Search among 13 crystals of three elements for an effective hole mass of 1.08 mₑ, tolerance 0.08 mₑ. Each candidate run separately with PBE+D3(BJ) in SIESTA. Geometry came from an earlier relaxation with PBEsol, not with the method used here.

Below is the minimum direct gap for every candidate, taken from earlier calculations.

```
candidate,structure,minimum direct gap (eV)
GaAlP2,Pmc2_1,1.6
SiGe3O8,C2/m,2.0
Cs3I2Br,Cmmm,4.1
Ga3InN4,P3m1,0.8
Al3InO6,R3,3.8
Na2PbO2,P2_12_12_1,2.4
CuAgO,Cmcm,1.0
Cd2SeS,P3m1,1.0
Al5As2P3,Imm2,1.5
Na2GeO2,P2_12_12_1,2.8
Si3Ge3N8,R-3m,2.8
Al4SnO8,C2/m,3.5
Si5GeN8,Pm,4.2
```

Among crystals of three elements, earlier results link a larger minimum direct gap to a larger effective hole mass in most cases. The choice follows this.

Started with CuAgO. Got 0.90 mₑ. Under target, so larger minimum direct gap next. Candidate Al5As2P3, minimum direct gap 1.5 eV. Result: 0.30 mₑ. Al5As2P3 does not follow the rule. Other factors besides minimum direct gap matter. Going on. Under target, so larger minimum direct gap next. Candidate Na2PbO2, minimum direct gap 2.4 eV. Result: 1.06 mₑ. So this crystal meets the target of 1.08 mₑ. Search finished after three runs.